# Matching a prescribed Young's modulus within a set of crystals of space group Cm that contain tin

We seek, among 11 crystals of space group Cm that contain tin, a crystal whose Young's modulus equals 112 GPa to within 10 GPa. Each candidate is computed in turn with PBEsol in the unnamed plane-wave code. Earlier calculations give the mean nearest-neighbour distance of each candidate, as listed below.

| candidate | mean nearest-neighbour distance (Å) |
|---|---|
| GeSn2TeSe3 | 2.7850 |
| SiGeSnN4 | 1.9028 |
| SnPI | 2.6960 |
| Sc2TiSnO7 | 1.9077 |
| Si4GeSn2C5 | 1.9627 |
| SiGe6Sn4C | 2.3072 |
| Ge2SnC3 | 2.0023 |
| In3Sn | 2.8567 |
| CdCu2SnSeS3 | 2.3436 |
| Si2Sn | 2.4305 |
| Ge7Sn | 2.4742 |

The choice of candidates relies on a trend from earlier results for crystals of space group Cm that contain tin: a larger mean nearest-neighbour distance mostly goes with a lower Young's modulus. The first candidate, In3Sn, gives a Young's modulus of 33 GPa. Next is Ge7Sn, whose mean nearest-neighbour distance of 2.4742 Å is smaller. Its result is 101 GPa. The linear estimate for mean nearest-neighbour distance is about 2.4123 Å. Of the remaining candidates, Si2Sn (2.4305 Å) is nearest and returns 107 GPa. This crystal is the one sought, and the search ends after three runs.